A target minimum direct gap among sheets that contain zirconium

The question here is which of 10 sheets that contain zirconium has a minimum direct gap of 0.683 eV, within 0.030 eV. The minimum direct gap is calculated with PBE in VASP, one candidate at a time.

We already have the mean nearest-neighbour distance of every candidate from earlier calculations. These values are:

| candidate | mean nearest-neighbour distance (Å) |
|---|---|
| ZrSnF6 | 2.08 |
| ZrTiSnS6 | 2.49 |
| Zr2SeS3 | 2.60 |
| ZrSn2S6 | 2.59 |
| Zr3Se2S4 | 2.60 |
| Zr3Se4S2 | 2.63 |
| Zr3TeS5 | 2.61 |
| ZrHfTe2Se2 | 2.76 |
| ZrHf2SeS5 | 2.56 |
| Zr2Se3S | 2.65 |

Among sheets that contain zirconium, a larger mean nearest-neighbour distance has mostly gone with a smaller minimum direct gap in earlier results. We use this to pick the next candidate.

For the first candidate, Zr3TeS5, the minimum direct gap comes out as 1.244 eV. The value is too high, which points to a larger mean nearest-neighbour distance. The next choice, Zr2Se3S at 2.65 Å, yields 0.605 eV. Since the value falls short of the target, Zr3Se4S2 was taken next because of its smaller mean nearest-neighbour distance of 2.63 Å. The result is 0.775 eV. The search ends here without a match. Judging by the results so far and the rule that guided the search, the crystal we are looking for should have a mean nearest-neighbour distance between 2.63 Å and 2.65 Å, but none of the candidates not yet computed falls in that range. The closest result came from Zr2Se3S, at 0.605 eV.